The task is to find a crystal among 15 crystals that contain oxygen whose minimum direct gap is 7.3 eV. A deviation of 0.2 eV is allowed. We calculate one candidate after another with HSE06@PBE in GPAW 26.7.0. These calculations start from structures relaxed with PBE+D3(BJ). The table below lists the candidates with their known mean atomic mass.

\begin{tabular}{lr}
\hline
candidate & mean atomic mass (u) \\
\hline
TaNbMo2O11 (R3m) & 43 \\
Hg3B2O6 (R-3c) & 65 \\
H2O (C222\_1) & 6 \\
H2O (P4\_2nm) & 6 \\
LiPH2O2 (C2/m) & 12 \\
ZnO (P4\_2/mnm) & 41 \\
ZrCdBr2O2 (P4mm) & 66 \\
SrZrI2O2 (P4mm) & 77 \\
Nb2O5 (C2/c) & 38 \\
ZrSO (P-4m2) & 46 \\
Hg2GeO4 (Fddd) & 77 \\
ZnWO4 (C2/c) & 52 \\
SnPbO2 (P4mm) & 89 \\
Ta2Mo2O11 (R-3m) & 49 \\
WMoO4 (Cm) & 57 \\
\hline
\end{tabular}

For crystals that contain oxygen, earlier results link two properties. A higher mean atomic mass mostly comes with a smaller minimum direct gap. We pick candidates with this in mind.

We begin with Nb2O5, which gives 4.7 eV.

The result is below the target. The next candidate should have a lower mean atomic mass. We take H2O (P4_2nm), whose mean atomic mass is 6 u. It gives 7.3 eV.

This is the crystal we were looking for. The search stops here.